ZrSnTeSe3 (single layer): adjusting the biaxial strain in its plane to match a given mean nearest-neighbour distance

Here is a search problem. For ZrSnTeSe3 (single layer), at which biaxial strain in its plane does the mean nearest-neighbour distance come to 2.699 Å within 0.001 Å? The runs use PBEsol in the unnamed code. Keep in mind that results can be obtained for -1.5, 0, +1.5 and +3 % only, so those are the settings we can check.

At 0 %, the first calculation gives 2.689 Å. The current value is too low, and stretching a crystal usually moves its atoms apart. Both together point to +3 % as the next setting. Running it gives 2.709 Å. A straight line through the last two runs reaches the target at about +1.5 %. The nearest available setting is +1.5 %, and it gives 2.700 Å. We are within the tolerance now, and the search stops.